Target: basal-plane Drude plasma energy of Sb (R-3m) equal to 3.0 eV, tolerance 0.1 eV. Variable: pressure. Method: LDA. Program: SIESTA. Runs are available only at the following settings: 0, 0.5, 1 and 2 GPa.

The first run is made at 0 GPa and gives 2.8 eV. The initial run, at the outermost available setting, gave a value that is too low. One side of the range is left. 0.5 GPa is tried next and yields 3.0 eV. The tolerance is met. No further runs are made.